### Finding the biaxial strain in the (110) plane that gives Na2Se (antifluorite) a chosen density

Using LDA in CP2K, we vary the biaxial strain in the (110) plane for Na2Se (antifluorite) until its density comes to 2.746 g/cm³, within 0.008 g/cm³. Keep in mind that runs can be done only at -1, 0, +1 and +2 %.

We start at -1 % and obtain 2.840 g/cm³.
The value so far is too high. Since stretching a crystal usually lowers its density, the next run uses 0 %, which gives 2.800 g/cm³.
A straight line through the two latest results hits the target at about +1.3 %. The closest setting is +1 %, with a result of 2.761 g/cm³.
That moved toward the target but not far enough. The next run, at +2 %, gives 2.723 g/cm³.
Between +1 % and +2 % the result crosses the target of 2.746 g/cm³, yet neither setting is close enough. The best we can offer is +1 %, which gives 2.761 g/cm³. Interpolating linearly between the two gives an estimate of about +1.4 %.